The question for BaSrO2 (P4/mmm) is at which pressure its volume per atom reaches 19.20 Å³, within 0.10 Å³. We answer it with AM05 calculations in ABINIT. Only the settings 0, 3, 6 and 12 GPa are available for runs.

At 6 GPa, the starting point, the result is 18.00 Å³.

Our current value was too low. Physics helps here: pressure lowers the volume per atom. That fixes the side of the next setting, 3 GPa, and the run there gave 18.55 Å³.

Drawing a straight line through the last two results puts the target at roughly -0.5 GPa. The next run was therefore at 0 GPa, the nearest available setting, and gives 19.21 Å³.

The value is within the tolerance, and we stopped the search at this point, after three runs in total.